At which pressure does the volume per atom of Ba2SnPbO6 (P4/mmm) reach 14.5 Å³, within 0.1 Å³? Calculations with PBEsol in VASP 6.6.1 answer this. Calculations are available only at the following settings: 0, 4, 8 and 12 GPa.

A first calculation at 0 GPa yields 14.9 Å³. The value so far is too high. Since pressure lowers the volume per atom, the next run moves to 8 GPa, which gives 14.1 Å³. The linear estimate from the last two runs is about 4.0 GPa. We take 4 GPa, the nearest setting available, and obtain 14.5 Å³. With this value inside the tolerance, no further runs are needed.